## Control of the biaxial strain in the (001) plane to set the strain normal to the plane of HfVCoSi2 (I-4m2)

Objective: the biaxial strain in the (001) plane at which HfVCoSi2 (I-4m2) has a strain normal to the plane of -1.049 %, to within 0.100 %. Method: PBEsol as implemented in VASP 6.6.1. Calculations are available only at the following settings: -1, -0.5, +0.5 and +1 %.

The search starts at -1 %, giving 0.965 %.
The current value is too high. Since a crystal that is stretched in a plane usually gets thinner across it, the next run uses +0.5 % and gives -0.491 %.
The linear estimate is +1.07 %. The nearest setting, +1 %, is calculated next and gives -1.001 %.
This agrees with the target within the tolerance. The search ends after three runs.